For 11 crystals that contain hafnium, a transverse speed of sound of 4.647 km/s is sought, within 0.060 km/s. One candidate at a time is calculated, using PET-OMAD-S in UPET 0.3.1. The volume per atom of each candidate is known from earlier calculations. The values are listed below.

```
candidate,structure,volume per atom (Å³)
HfNbB4,P6/mmm,9.389
HfNiRuSi2,I-4m2,14.137
Hf2TiCN2,P3m1,10.992
Hf5Nb3N8,P2/m,11.088
HfNb2N3,P4/mmm,10.828
HfPbO3,cubic perovskite,13.876
HfTi2CN2,I4/mmm,10.353
Zr3HfC4,Pm-3m,12.606
HfAlAu,half-Heusler,20.076
HfTa2MoC4,Pmm2,11.041
HfTi3Ni4Sn4,P-43m,17.261
```

Among crystals that contain hafnium, a larger volume per atom has mostly been found together with a lower transverse speed of sound. The choice of candidates is guided by this.

The first choice is HfTa2MoC4, with a result of 3.396 km/s.

The value is too low. The next candidate, HfNbB4, has a smaller volume per atom (9.389 Å³). For it, 4.609 km/s is obtained.

The target of 4.647 km/s is met by this crystal. The search stops here.